The task was to find the strain along [010] under uniaxial stress at which the mean nearest-neighbour distance of TaW (Cmmm) reached 2.77 Å, within 0.01 Å. This was determined with EAM calculations in LAMMPS. No runs could be made outside the settings -4.5, -3, -1.5 and 0 %.

Run one was done at 0 % and gave 2.79 Å. It was known that stretching a crystal usually moves its atoms apart. As the current value was too high, the search moved to -3 %, which gave 2.75 Å. A straight line through the last two runs reached the target at about -1.5 %. The nearest available setting was -1.5 %, which gave 2.77 Å. That value lay within the tolerance, and the search was closed.

All runs from the steps above were collected in the table below, earliest first.

```
strain (%)	mean nearest-neighbour distance (Å)
0	2.79
-3	2.75
-1.5	2.77
```